We look among 10 crystals that contain phosphorus for one with a density of 3.19 g/cm³, within 0.09 g/cm³. Each candidate is calculated separately with SCAN in GPAW 26.7.0. The following table gives the known mean atomic mass of each candidate.

```
candidate,mean atomic mass (u)
AlB3P4 (P-43m),22.91
Be2SiGeAs2P2 (P1),41.32
Al3As2P (I-4m2),43.63
Li3P (P6_3/mmc),12.95
Be2SiGeP4 (I-4),30.33
GaAlP2 (P2/m),39.66
Sc2BeP2S (P-6m2),32.16
AlP (wurtzite),28.98
Li4Zn4As3P (P-43m),45.42
AlGa5As4P2 (Pmm2),61.44
```

Earlier results for crystals that contain phosphorus show that those with a higher mean atomic mass mostly have a higher density. We use this to decide which candidate to try next. Starting with Li4Zn4As3P, we find a density of 4.54 g/cm³. The value exceeds the target, so Be2SiGeP4, with a lower mean atomic mass of 30.33 u, comes next and gives 2.95 g/cm³. From the last two results, a linear estimate gives a mean atomic mass of about 32.61 u. Among the crystals not yet calculated, Sc2BeP2S is closest with 32.16 u. Its result is 2.52 g/cm³. The value for Sc2BeP2S departs from the target, contrary to the guide. The mean atomic mass is evidently not the only thing that matters, so we keep searching. With the value too low, the next choice is Be2SiGeAs2P2, which has a higher mean atomic mass of 41.32 u and gives 3.78 g/cm³. A linear estimate from the last two points suggests a mean atomic mass near 37.03 u. The closest remaining candidate is GaAlP2, at 39.66 u, which gives 3.17 g/cm³. So this is the crystal we were looking for.